The goal is a lattice parameter a of 3.032 Å for HfTi2CN2 (Immm), within 0.003 Å. We vary the pressure and calculate with PET-OMAD-S in UPET 0.3.1. Calculations are available only at 0, 4, 8, 12 and 16 GPa.

At 0 GPa, the result is 3.063 Å. Because pressure usually shortens the lattice parameters, a result that is too high points to 4 GPa. That setting gives 3.047 Å. A straight line through the last two points meets the target near 7.8 GPa. We take 8 GPa, the nearest setting, which gives 3.033 Å. This is within the tolerance of the target, so the search stops.